# Finding the right pressure for a chosen band gap in WMoS4 (P-6m2)

For WMoS4 (P-6m2), the aim is a band gap of 1.10 eV, within 0.02 eV. The question is what pressure gets there, and G0W0@PBE calculations in ABINIT 10.8.3 answer it. The structures themselves come from an earlier relaxation with PBE+D3(BJ). The calculations can only be run at a fixed set of settings: 0, 1.5, 3 and 6 GPa.

Starting at 0 GPa, the calculation gives 1.27 eV. With the first run at a limit of the range and its value too high, the remaining candidates all lie on one side. Trying 1.5 GPa next gives 1.16 eV. A straight line through the last two runs reaches the target at about 2.3 GPa. The nearest available setting is 3 GPa, which gives 1.09 eV. That meets the target within the tolerance, so no further runs are needed.